We look for the biaxial strain in the (0001) plane that brings the density of Li2TaNbO6 (R3) to 5.814 g/cm³, allowing a deviation of 0.010 g/cm³. Each run uses PBE in Quantum ESPRESSO. We are restricted to runs at -1.5, -0.75, 0, +0.75 and +1.5 %.

A first run is made at 0 %, and it gives 5.879 g/cm³. It is known that stretching a crystal usually lowers its density. Since the value so far is too high, this points the search toward +0.75 %, and that setting gives 5.816 g/cm³. The search is therefore complete after two runs, with the result within the tolerance.